The task: find, among 11 phosphorus-doped crystals, a crystal whose change in volume per atom equals -1.05 % to within 0.20 %. MACE-MPA-0 calculations in MACE 0.3.16 handle one candidate at a time.

The table below lists the distance to the site's neighbours for each candidate, taken from earlier calculations.

```
candidate    crystal structure                                                            defect  mean distance to neighbours (Å)
BaRu2As2                I4/mmm                                         P-doped, cell of 25 atoms                             2.32
Cd5HgTe5S                 P3m1                                         P-doped, cell of 36 atoms                             2.54
SiO2                    rutile  P-doped, +1% biaxial strain in the (001) plane, cell of 24 atoms                             2.04
HfTi2NbO8                 Cmm2                                         P-doped, cell of 24 atoms                             2.40
Zn2Cd3Se2S3                 Cm                                         P-doped, cell of 30 atoms                             2.37
HfSO                     P2_13                                         P-doped, cell of 24 atoms                             2.94
SnO2                  P4_2/mnm                                         P-doped, cell of 24 atoms                             2.35
CdSiN2                  Pna2_1                                         P-doped, cell of 32 atoms                             2.17
RuTeSe                  Pmn2_1                                         P-doped, cell of 24 atoms                             2.50
NiS2                      Pa-3                                         P-doped, cell of 24 atoms                             2.28
BaReO3        cubic perovskite                                         P-doped, cell of 40 atoms                             2.13
```

Among phosphorus-doped crystals, a larger distance to the site's neighbours mostly goes with a smaller change in volume per atom, according to earlier results. This guides our choice of candidates.

First we compute P-doped SiO2 and find a change in volume per atom of 4.92 %. Too high, so we turn to a larger distance to the site's neighbours and pick P-doped RuTeSe (2.50 Å). The result is -0.97 %. That matches the target -1.05 % within the tolerance, and the search stops at this crystal after two runs.